Using SevenNet with SevenNet-0, we search for the biaxial strain in the (0001) plane at which W2Mo5N7 (P-6m2) has a mean nearest-neighbour distance of 2.1628 Å, to within 0.0010 Å. Runs can be done at -2.25, -1.5, -0.75 and 0 %, but not at any setting in between or beyond.

The search begins at 0 %, with a result of 2.1767 Å. The current result is too high. Given that stretching a crystal usually moves its atoms apart, the setting −1.5 % is the sensible next step, and it yields 2.1624 Å. That is close enough to the target of 2.1628 Å, so the search ends after two runs.